Using r2SCAN in VASP 6.6.1, we compute the minimum optical phonon frequency of 11 crystals of three elements one by one until a candidate reaches 126 cm⁻¹ within 4 cm⁻¹. For each candidate, the volume per atom is known from earlier calculations, as the following table shows.

```
candidate  structure  volume per atom (Å³)
LuNi2Si2      I4/mmm                 14.29
CrAuO2          R-3m                 12.06
Nb2InC      P6_3/mmc                 15.83
Al2PN         Pmc2_1                 14.71
SiGeSn2        P-4m2                 27.93
CdSnAs2        I-42d                 28.40
CaMg2Bi2       P-3m1                 30.07
ThPd2Si2      I4/mmm                 17.85
CdSnS2        P4/mmm                 22.21
SrZrN2          R-3m                 14.62
GaBN2          P-4m2                  8.43
```

The choice of candidates follows a trend seen in earlier results for crystals of three elements. In these, a larger volume per atom usually comes with a lower minimum optical phonon frequency. The first candidate is CdSnS2, whose minimum optical phonon frequency comes out at 41 cm⁻¹. The result lies below the target, which points to SrZrN2 with its smaller volume per atom of 14.62 Å³. It yields 83 cm⁻¹. Since the result is too low, the next candidate has a smaller volume per atom. CrAuO2 (12.06 Å³) gives 115 cm⁻¹. This is too low, so we turn to a crystal with a smaller volume per atom: GaBN2, with a volume per atom of 8.43 Å³, gives 341 cm⁻¹. The results to date and the search rule narrow the volume per atom of the wanted crystal to the range from 8.43 Å³ to 12.06 Å³. No candidate that we have not yet tried falls within it, so the search stops after four runs. The closest value comes from CrAuO2, at 115 cm⁻¹.